A target band gap of 0.76 eV for FeS2 (Pnnm), within 0.01 eV, is approached by varying the biaxial strain in the (001) plane, with each run computed using PBEsol in GPAW 26.7.0. The crystal structures had been relaxed beforehand with LDA. No settings other than -1, 0, +1 and +2 % were available for the calculations.

The first run, at 0 %, gives 0.95 eV.

A value above the target is obtained, so a second point is required to establish the trend. At +1 %, 0.85 eV results.

A straight line through the last two runs reaches the target at about +1.9 %. The nearest available setting, +2 %, gives 0.76 eV.

The tolerance is therefore satisfied, and the search was completed after three runs.